Using VASP and PBEsol, the effective hole mass of 9 crystals that contain indium is calculated candidate by candidate until one reaches 1.466 mₑ within 0.060 mₑ. The band gap of each candidate is known from earlier calculations and is listed in the table below.

| candidate | structure | band gap (eV) |
|---|---|---|
| AlGaInAs2P | Pm | 0.648 |
| Cs2LiInCl6 | P4/mmm | 1.008 |
| Al3Ga3InSb7 | Cm | 0.456 |
| Y3AlInN5 | Cm | 1.225 |
| AlIn4P5 | I-4m2 | 0.958 |
| ScInB2O6 | R-3 | 4.080 |
| KInSe2 | I4/mcm | 1.667 |
| Al2GaInSb4 | Pmm2 | 0.440 |
| In2Ag2GeS6 | Cc | 0.757 |

Among crystals that contain indium, earlier results show that the effective hole mass is mostly larger where the band gap is larger. This rule guides the search.

1. For KInSe2, the first candidate, the result is 0.777 mₑ.
2. As the value falls short of the target, the next candidate should have a larger band gap. This is ScInB2O6, at 4.080 eV, which gives 1.504 mₑ.

The search ends with ScInB2O6 at 1.504 mₑ, after two runs.